The task is to locate the biaxial strain in the (110) plane for which the density of SrVSb2 (I4/mmm) equals 6.03 g/cm³, with a tolerance of 0.01 g/cm³. All runs use PBEsol in the unnamed code. Because the runs were restricted to -0.5, 0, +0.5 and +1 %, intermediate settings are not considered here.

A first calculation is made at 0 % and gives 6.11 g/cm³.

As the result is too high and stretching a crystal usually lowers its density, the search moves to +1 %. That run gives 6.03 g/cm³.

The result is close enough to the target value of 6.03 g/cm³, so the search ends after two runs.